The task is to find, among 11 crystals of space group P-3m1, one with a volume per atom of 26.06 Å³ within 0.60 Å³. Each candidate is calculated in turn with MACE-MPA-0 in MACE. Known in advance is the mean atomic mass of every candidate:

| candidate | mean atomic mass (u) |
|---|---|
| LiTiO2 | 22 |
| MgHfCu2O4 | 49 |
| CaZn2Sb2 | 83 |
| Cr5Te8 | 99 |
| Y2PTe2S | 83 |
| MgCu2SiSe4 | 62 |
| Fe5Pd | 64 |
| YScTi2O6 | 33 |
| Sc2VN3 | 30 |
| KBa2Nb3O9 | 49 |
| VMoSe2 | 76 |

For crystals of space group P-3m1, earlier results suggest that a higher mean atomic mass mostly comes with a larger volume per atom. The candidates are picked with this in mind. Candidate one, YScTi2O6, has a volume per atom of 12.29 Å³. Since the value is too low, the search moves to a higher mean atomic mass. The choice is CaZn2Sb2 (83 u), which gives 26.33 Å³. Match found. The search is complete after two runs.